## Finding a crystal with a given lattice parameter a among crystals of space group P31m

Among 12 crystals of space group P31m, which one has a lattice parameter a close to 6.16 Å? We accept anything within 0.09 Å. Each run is a PBEsol calculation in SIESTA.

Before any run, we have the mean atomic mass of each candidate. It is listed below.

| candidate | mean atomic mass (u) |
|---|---|
| MgZn3Cd2O6 | 45 |
| Al2GaAg3S6 | 53 |
| Na2SeO | 35 |
| Si5PbC6 | 35 |
| Si5SnC6 | 28 |
| Si5GeC6 | 24 |
| ScAl2B3N6 | 18 |
| Na2SO | 24 |
| Mg3Si2GeSb6 | 78 |
| ZrSi5C6 | 25 |
| Sc2AlB3N6 | 19 |
| Mg3Si2GeP6 | 32 |

Earlier results for crystals of space group P31m show a trend. Those with a higher mean atomic mass mostly have a larger lattice parameter a. We use this to guide the choice. Take Si5PbC6 first. It gives 5.52 Å. The result is too low, so the next mean atomic mass should be higher. MgZn3Cd2O6 has 45 u. It gives 5.83 Å. The last two results define a straight line. That line reaches the target near a mean atomic mass of 56 u. So we take Al2GaAg3S6, at 53 u, and get 6.10 Å. That result falls inside the tolerance. The search ends here with this crystal, after three runs.